### Target density for Ge2Sn4Te3Se3 (P2/m): search over pressure

Calculations with PBEsol in GPAW are used to determine the pressure at which the density of Ge2Sn4Te3Se3 (P2/m) equals 6.596 g/cm³, within 0.040 g/cm³. Calculations are available only at the following settings: 0, 2, 4 and 8 GPa.

The first run, at 0 GPa, gives 6.373 g/cm³. It is known that pressure raises the density. As the value was too low, the search moved to 2 GPa, and the result was 6.606 g/cm³.

This is within the tolerance, and the search was stopped after two runs. Between the runs, the interpolated setting for exactly 6.596 g/cm³ is about 1.91 GPa.